Among 14 crystals of three elements, a crystal with a band gap of 1.2 eV (tolerance 0.1 eV) was sought. Each candidate was calculated in turn with RPBE in PySCF. Structural relaxation had been done separately, with r2SCAN.

For all candidates, the mean atomic mass was available beforehand, as listed below.

| candidate | structure | mean atomic mass (u) |
|---|---|---|
| SrSnSe3 | P6_3mc | 88.6 |
| In2CdTe4 | P1 | 121.8 |
| CuAg5Sn6 | R-3 | 109.6 |
| Al2AsP | R3m | 40.0 |
| TiSiC2 | P3m1 | 25.0 |
| La3TaO7 | Cmcm | 64.5 |
| AlAgTe2 | I-42d | 97.5 |
| SrSnS3 | P6_3mc | 60.5 |
| KTaO3 | cubic perovskite | 53.6 |
| In2CdTe4 | I-42m | 121.8 |
| CuAu5Sn6 | R-3 | 146.7 |
| YAlO3 | P3m1 | 32.8 |
| Al2AsP | Ima2 | 40.0 |
| Ta2AsP | Imm2 | 116.9 |

The choice was guided by earlier results for crystals of three elements, among which a higher mean atomic mass mostly went with a smaller band gap.

Al2AsP (Ima2) was calculated first. Its band gap came out at 1.4 eV.

To bring the value down, a higher mean atomic mass was needed. KTaO3, at 53.6 u, was calculated and returned 2.2 eV.

The result for KTaO3 moved away from the target, contrary to the rule of thumb, so the mean atomic mass was not all that counted. The search continued. Since the value exceeded the target, AlAgTe2 was chosen for its higher mean atomic mass of 97.5 u. The result was 1.3 eV.

The requirement was met, and no further crystals were examined.